### Finding the pressure at which Ni3Pt2Si3Ge2 (P3m1) reaches a given mean nearest-neighbour distance

Runs with r2SCAN in VASP were made to find the pressure at which Ni3Pt2Si3Ge2 (P3m1) had a mean nearest-neighbour distance of 2.3434 Å, within 0.0020 Å. Only the settings 0, 3, 6 and 12 GPa were available for the runs.

A first calculation was made at 0 GPa. The result was 2.3929 Å. At this point the result was too high. It is known that pressure usually brings the atoms closer together. The search therefore moved to 6 GPa, which gave 2.3660 Å. A linear estimate from the last two runs put the target at about 11.0 GPa, so the next run was made at the nearest available setting, 12 GPa. It gave 2.3436 Å. This value was accepted as within the tolerance, which ended the search.